At what biaxial strain in the (100) plane does the minimum direct gap of MgGeO3 (Cmcm) reach 2.827 eV, to within 0.010 eV? Calculations with PBEsol in the unnamed plane-wave code answer the question. Only certain settings are open to the calculations here, namely -1, -0.5, 0, +0.5 and +1 %.

Starting at 0 %, we obtain 2.791 eV. This is below the target, but one run alone cannot say in which direction to move. A second run at +0.5 % gives 2.731 eV.

A linear estimate from the last two runs points to roughly -0.30 %, so the next run is at -0.5 %, the nearest available, giving 2.850 eV. The search ends without a match. The target of 2.827 eV lies between the results for -0.5 % and 0 %, which are neighbouring settings, but neither comes within the tolerance. The closer of the two is -0.5 %, at 2.850 eV, and a straight line between the two results would reach the target at about -0.31 %.